### Screening of crystals of space group R3m that contain sulfur by bulk modulus

Among 11 crystals of space group R3m that contain sulfur, the one with a bulk modulus of 64.7 GPa, within 1.0 GPa, was sought. The bulk modulus was calculated for one candidate at a time with SevenNet-0 in SevenNet.

Values of the mean nearest-neighbour distance, obtained in earlier calculations, are available for all candidates and are listed below.

| candidate | mean nearest-neighbour distance (Å) |
|---|---|
| Mg2Zn3Se2S3 | 2.41 |
| Na2Li2SeS | 2.72 |
| Zn2Cd2SeS3 | 2.46 |
| VSn3TeS7 | 2.51 |
| CdHgTeS | 2.66 |
| MoSn3TeS7 | 2.54 |
| In2CS | 2.28 |
| AlGa3Cd4As4S4 | 2.44 |
| Mg4TeSeS2 | 2.54 |
| BaPbSeS | 3.13 |
| Zn2SeS | 2.39 |

In the search, use was made of the tendency, seen in earlier results for crystals of space group R3m that contain sulfur, of a larger mean nearest-neighbour distance to go mostly with a lower bulk modulus.

A value of 59.1 GPa was obtained for the first candidate, Mg2Zn3Se2S3.

Too low a result led to the choice of a crystal with a smaller mean nearest-neighbour distance, namely In2CS (2.28 Å), which yielded 73.7 GPa.

A straight line through the last two results places the target at a mean nearest-neighbour distance of about 2.36 Å. Of the remaining candidates, Zn2SeS comes nearest (2.39 Å), and it gave 64.5 GPa.

Since the result corresponds to the target of 64.7 GPa, this crystal was taken as the one sought.